## Choosing the strain along [0001] under uniaxial stress that gives KSrCO3F (P-6m2) a wanted density

The question is at which strain along [0001] under uniaxial stress the density of KSrCO3F (P-6m2) reaches 3.078 g/cm³, within 0.005 g/cm³. Calculations with PBEsol in the unnamed plane-wave code answer it. Runs can be carried out at 0, +1.5, +3 and +4.5 % and at no other settings.

The first run is at +4.5 %. It gives 2.982 g/cm³. The current value is too low. From physics, stretching a crystal usually lowers its density. The search therefore moves to +1.5 %. This run gives 3.046 g/cm³. By a linear estimate, the target lies at about 0.0 %. We take the nearest available setting, 0 %. The result is 3.078 g/cm³. That meets the target of 3.078 g/cm³. No further runs are needed.

All runs from this section appear in the table below. They are given in the order in which they were made.

| strain (%) | density (g/cm³) |
|---|---|
| 4.5 | 2.982 |
| 1.5 | 3.046 |
| 0 | 3.078 |